Finding the strain along [100] under uniaxial stress that gives Al2GaAs2P (Cm) the wanted minimum direct gap

At which strain along [100] under uniaxial stress does the minimum direct gap of Al2GaAs2P (Cm) reach 1.281 eV, within 0.020 eV? We answer this with calculations using PBE in the unnamed code. For this question, the runs are limited to 0, +1.2, +2.4 and +3.6 %. Other settings cannot be computed here.

We start at 0 % and get 1.589 eV. Here is what we know so far: the first run used the end of the range, and its value is too high. The remaining settings all lie on one side of it. Trying +2.4 % next, we get 1.399 eV. A linear estimate based on the last two runs points to about +3.9 %. At +3.6 %, the nearest available setting, the result is 1.288 eV. That is close enough to the target of 1.281 eV, so the search stops here after three runs.